The aim is to find the biaxial strain in the (0001) plane at which the band gap of La2O3 (P-3m1) equals 3.657 eV to within 0.010 eV. Calculations were performed with PBE+D3(BJ) in CP2K. Calculations are available only at 0, +0.75, +1.5 and +2.25 %.

The initial calculation at 0 % yields 3.836 eV.

A value that is too high at the very end of the range leaves only the settings on one side to be tried, and the search accordingly moved to +0.75 %, where the result was 3.748 eV.

A linear estimate based on the last two runs gives about +1.53 %. Of the available settings, +1.5 % is closest. It yields 3.662 eV.

The result agrees with the target of 3.657 eV within the tolerance, so no further runs were made.